This entry searches 11 crystals of space group P-3 for a formation energy of -0.363 eV/atom within 0.090 eV/atom, calculating one candidate at a time by PBE in VASP 6.6.1.

Earlier calculations give the following values of volume per atom for the candidates.

```
candidate,volume per atom (Å³)
Nd2Mn12P7,13.20
Ca2Co12As7,13.52
TiTl2As2S6,25.46
K2Sr2Si2O7,17.83
BaNa2MgP2O8,12.53
LaYCl6,25.93
CaLi2MgP2O8,10.69
SrLi2MgP2O8,11.00
Ti7Cr2Ni9,13.12
Ag2SnAs2S6,24.49
BaLi2MgP2O8,11.51
```

In earlier results for crystals of space group P-3, crystals with a larger volume per atom mostly had a higher formation energy. I rely on this when picking the next candidate.

Beginning with CaLi2MgP2O8, I get -2.622 eV/atom. Too low. I therefore pick Ag2SnAs2S6, whose volume per atom is larger at 24.49 Å³, and obtain -0.155 eV/atom. To bring the value down I take Ca2Co12As7, whose volume per atom of 13.52 Å³ is smaller. It yields -0.375 eV/atom. This crystal meets the target of -0.363 eV/atom, so the search ends here.